# Going through crystals of space group C222 that contain germanium to match a longitudinal speed of sound

Which of 11 crystals of space group C222 that contain germanium has a longitudinal speed of sound of 7.784 km/s, within 0.080 km/s? To find out, we run PBEsol calculations in the unnamed plane-wave code, one candidate per run. Earlier calculations have the mean nearest-neighbour distance for all the candidates, listed below.

```
candidate,mean nearest-neighbour distance (Å)
TaNb2Ge6,2.655
Zr2TaGe6,2.706
Ti2NbGe6,2.649
Ti2TaGe6,2.645
Ti2MoSi4Ge2,2.541
TaW2Ge6,2.627
Ti2VSi4Ge2,2.545
TaV2Ge6,2.582
Ti2VGe6,2.613
Ti2NbSi4Ge2,2.561
Ti2TaSi4Ge2,2.558
```

Because earlier results for crystals of space group C222 that contain germanium show a larger mean nearest-neighbour distance mostly paired with a lower longitudinal speed of sound, the mean nearest-neighbour distance guides which candidate to try.

Starting with Ti2NbSi4Ge2, we get a longitudinal speed of sound of 7.623 km/s. This undershoots. The search turns to Ti2VSi4Ge2, whose mean nearest-neighbour distance is smaller at 2.545 Å. The result is 7.794 km/s. Finally, Ti2VSi4Ge2 comes out at 7.794 km/s, close enough to 7.784 km/s, and we stop after two runs.